At what share of Sr replaced by Ba does SrNbO3 (cubic perovskite) reach a lattice parameter c of 6.990 Å, within 0.005 Å? I worked it out with PBEsol calculations in Quantum ESPRESSO. For this I'm restricted to runs at 0, 33.3, 66.7 and 100 %.

First I tried 66.7 %. That gives 7.025 Å. This is above the target, but one run isn't enough to know where to go, so the second run was at 33.3 %, giving 6.991 Å. This is close enough to 6.990 Å, so no further runs were needed.